The aim of this search is to find which of 15 crystals of space group R-3 has a minimum optical phonon frequency of 36 cm⁻¹, within 2 cm⁻¹. The minimum optical phonon frequency is calculated for one candidate at a time with rVV10 in the unnamed code.

Earlier calculations provide the mean nearest-neighbour distance for every candidate, as set out in the following table.

```
candidate  mean nearest-neighbour distance (Å)
SiSbTe3                                  2.638
CrCl3                                    2.365
CrI3                                     2.753
Li2ReCl6                                 2.408
La2MnCdO6                                2.057
InGeTe3                                  2.691
Na2ReCl6                                 2.474
Cu2SnCl6                                 2.279
Ag2ReCl6                                 2.435
CrBr3                                    2.531
Cu2ReCl6                                 2.272
Au2ReCl6                                 2.423
ScSiSe3                                  2.403
ZrCu2Cl6                                 2.285
Cu2GeCl6                                 2.262
```

The choice among the candidates draws on earlier results for crystals of space group R-3, in which those with a larger mean nearest-neighbour distance mostly have a lower minimum optical phonon frequency.

The search started from Cu2SnCl6, for which the calculated minimum optical phonon frequency is 57 cm⁻¹. The last result is too high, so a crystal with a larger mean nearest-neighbour distance was taken next: Ag2ReCl6, with a mean nearest-neighbour distance of 2.435 Å. It gave 17 cm⁻¹. A linear estimate from the last two results suggests a mean nearest-neighbour distance of roughly 2.361 Å. The closest remaining candidate is CrCl3, with 2.365 Å, whose calculation yielded 113 cm⁻¹. A straight line through the last two results places the target at a mean nearest-neighbour distance of about 2.421 Å. Of the remaining candidates, Au2ReCl6 comes nearest, at 2.423 Å, and it gave 36 cm⁻¹. The result matches the target of 36 cm⁻¹, so this is the crystal that was looked for.